Which of 11 crystals of space group Pmc2_1 that contain sulfur reaches a density of 6.14 g/cm³, within 0.10 g/cm³, is settled by calculation. With rev-vdW-DF2 in VASP 6.6.1, the candidates are treated one at a time. The table below gives the mean atomic mass of each candidate, which is known beforehand.

| candidate | mean atomic mass (u) |
|---|---|
| GeSnS2 | 64 |
| SrGeS2 | 56 |
| Sb4Se3S3 | 82 |
| SbAsS2I2 | 86 |
| WMoTe3S | 116 |
| Bi2SeSCl2 | 100 |
| Sn2SeS | 87 |
| Ge2TeS | 76 |
| Mo2Te3S | 101 |
| GePbS2 | 86 |
| GeSnSeS | 76 |

Within crystals of space group Pmc2_1 that contain sulfur, earlier results show a higher mean atomic mass mostly paired with a higher density, and this is what guides the choice here.

Starting with Sn2SeS, we find a density of 5.56 g/cm³. This is too low, so the next candidate should have a higher mean atomic mass: Bi2SeSCl2, with a mean atomic mass of 100 u. It gives 6.10 g/cm³. Its result lies within the tolerance of the target, so this is the crystal sought, found after two runs.